At what pressure does the mean nearest-neighbour distance of Ti2Mo2CN (I-4m2) reach 2.0123 Å within 0.0009 Å? Runs with PBEsol in GPAW settle this. Calculations are available only at 0, 3, 6 and 12 GPa, so the answer must be chosen from these settings.

At 0 GPa, the starting point, the result is 2.0168 Å. Because pressure usually brings the atoms closer together, a value that is too high calls for a move to 3 GPa. That setting gives 2.0121 Å. This agrees with the target of 2.0123 Å within the tolerance, so the search ends after two runs. Interpolating between the calculated settings, 2.0123 Å itself corresponds to roughly 2.87 GPa.